# Selecting among crystals of space group R3c by longitudinal speed of sound

Among 10 crystals of space group R3c, we want the one whose longitudinal speed of sound lies within 0.200 km/s of 6.144 km/s. We calculate the longitudinal speed of sound for one candidate at a time with PBEsol, using VASP 6.6.1.

For each candidate the mean atomic mass is known in advance. The values are as follows.

| candidate | mean atomic mass (u) |
|---|---|
| AlInO3 | 37.96 |
| Au3AsS3 | 108.86 |
| CdTiO3 | 41.65 |
| NaNbO3 | 32.78 |
| MgSiO3 | 20.08 |
| AlGaO3 | 28.94 |
| GaInO3 | 46.51 |
| AlInS3 | 47.60 |
| LiBiO3 | 52.78 |
| AlInSe3 | 75.74 |

For crystals of space group R3c, previous results indicate that the longitudinal speed of sound mostly falls as the mean atomic mass rises: a higher mean atomic mass tends to mean a lower longitudinal speed of sound. The choice of candidate follows this trend. Run 1: Au3AsS3, giving 2.420 km/s. To bring the value up toward the target, we try a lower mean atomic mass. AlInSe3, at 75.74 u, gives 4.439 km/s. A straight line through the last two results suggests a mean atomic mass near 47.77 u. AlInS3, at 47.60 u, is the nearest remaining candidate and yields 5.848 km/s. The last two results, joined by a straight line, indicate a mean atomic mass of about 41.69 u. The next candidate is therefore CdTiO3, whose mean atomic mass of 41.65 u is closest, and the calculation gives 6.199 km/s. That meets the requirement, and this crystal is the one the search was after. The search took four runs.